The volume per atom of GeSnO3 (Amm2) should reach 13.205 Å³, within 0.040 Å³. The pressure needed for this is found from PBE calculations in GPAW. Calculations are available only at the following settings: 0, 2.5, 5 and 7.5 GPa.

At 0 GPa, the first run yields 13.756 Å³.

The result is too high, and because pressure lowers the volume per atom, the next setting is 5 GPa. It yields 13.211 Å³. The target of 13.205 Å³ is thus met within the tolerance, and the search stops here.